Calculations with PBEsol in VASP were run to find the biaxial strain in the (100) plane that brought the Fermi velocity of GaInAsN (Pmm2) to 4.6 ×10⁵ m/s within 0.1 ×10⁵ m/s. Runs were restricted to -3, -2, -1 and 0 %.

A first calculation at 0 % returned 5.4 ×10⁵ m/s.

The search started from an end setting, where the value was found to be too high. This left settings on one side only. -1 % followed and yielded 4.6 ×10⁵ m/s. The result met the target of 4.6 ×10⁵ m/s within the tolerance, so no further runs were made.